Calculations with LDA in Quantum ESPRESSO are used to search 10 crystals of two elements for one with a minimum direct gap of 0.9 eV, within 0.1 eV. Only one candidate is calculated at a time. Prior to these calculations, each crystal structure was relaxed with PBEsol.

The following table gives the known mean atomic mass of every candidate.

| candidate | structure | mean atomic mass (u) |
|---|---|---|
| Hf3N4 | Fd-3m | 84.5 |
| Nb2O5 | C2/m | 38.0 |
| TiO2 | rutile | 26.6 |
| CsH | rock salt | 67.0 |
| In2O3 | R-3 | 55.5 |
| TiO2 | P4_12_12 | 26.6 |
| GeO2 | I-42d | 34.9 |
| Si3N4 | Fd-3m | 20.0 |
| RuP2 | Pnnm | 54.3 |
| Ge3N4 | P6_3/m | 39.1 |

The selection is guided by earlier results for crystals of two elements, in which a higher mean atomic mass mostly accompanies a smaller minimum direct gap.

1. The first candidate is Nb2O5, and its minimum direct gap is found to be 3.0 eV.
2. As the result is too high, Hf3N4 is taken next, its mean atomic mass of 84.5 u being higher. The calculation gives 1.0 eV.

The search is concluded here, as this crystal gives the required value.